Setting biaxial strain in the (0001) plane to reach a given density in AlBN2 (P3m1)

Task: find the biaxial strain in the (0001) plane at which the density of AlBN2 (P3m1) reaches 3.52 g/cm³, within 0.01 g/cm³. Calculations with WC in Quantum ESPRESSO 7.5. Runs are available only at -3.6, -2.4, -1.2 and 0 %.

Start at 0 %. Result: 3.31 g/cm³. Because stretching a crystal usually lowers its density, a value that is too low calls for a step toward -2.4 %. Run at -2.4 %: 3.45 g/cm³.

Estimate by straight line: -3.6 %. Next run at -3.6 %: 3.52 g/cm³. This is within the tolerance around the target of 3.52 g/cm³, so the search ends here after three runs.